This section determines the biaxial strain in the (0001) plane at which BaCo2AsPO8 (R3) attains a density of 4.885 g/cm³, with a tolerance of 0.005 g/cm³. All runs use PBE in VASP. The available runs are limited to -3, -2, -1 and 0 %.

The search starts at -1 %, where the value is 4.818 g/cm³.

At this stage the value is too low. Because stretching a crystal usually lowers its density, the search moves to -3 %. The result is 4.885 g/cm³. This lies within the tolerance. The search ends here.